Goal: a volume per atom of 22.2 Å³ for ZrHfS4 (P-3m1), within 0.1 Å³, by adjusting the biaxial strain in the (0001) plane. Calculations: PBE+D3(BJ), VASP 6.6.1. The only settings available for runs are 0, +1.5, +3 and +4.5 %.

First run: 0 %, result 21.6 Å³. The result so far is too low. Since stretching a crystal usually gives it more volume, I moved to +1.5 %, which gives 22.2 Å³. This lies within the tolerance, which ends the search after two runs.